To identify which of 11 crystals of space group Imm2 has a minimum direct gap of 1.689 eV within 0.100 eV, we calculate the candidates one at a time with PBE in CP2K.

The following table gives the volume per atom of each candidate as obtained in earlier calculations.

```
candidate    volume per atom (Å³)
Al4GaP5                      20.9
BaCaTi2O6                    13.0
YNbO4                        22.2
Ge3PbSe2S2                   24.2
AlGa2P3                      21.0
Zn3Cd4Se7                    27.1
Na2Bi2SeS3                   25.2
Si2N2O                       12.2
Zn7Te2Se2S3                  23.8
AlGa2Sb3                     30.3
SiGeO4                       19.1
```

The choice follows a trend from earlier results for crystals of space group Imm2: those with a larger volume per atom mostly show a smaller minimum direct gap.

The first candidate, Ge3PbSe2S2, gives 0.585 eV. Being below the target, this points to a crystal with a smaller volume per atom, and Al4GaP5, at 20.9 Å³, yields 1.699 eV. This crystal therefore matches the target of 1.689 eV, and the search stops after two runs.